PdPt5Ge3 (Amm2): finding the pressure that gives a chosen lattice parameter c

I looked for the pressure at which the lattice parameter c of PdPt5Ge3 (Amm2) hits 6.661 Å (tolerance 0.004 Å), using PBE in CP2K. Runs are only available at 0, 4, 8 and 12 GPa.

Starting at 0 GPa: 6.726 Å. Since pressure usually shortens the lattice parameters and the value so far is too high, 8 GPa is the next setting to try. It gives 6.673 Å. Correct direction, too small a step. Next run at 12 GPa: 6.652 Å. 8 GPa and 12 GPa sit next to each other and their results straddle 6.661 Å, but both fall outside the tolerance. The nearer one is 12 GPa, at 6.652 Å. A linear estimate between them gives roughly 10.3 GPa.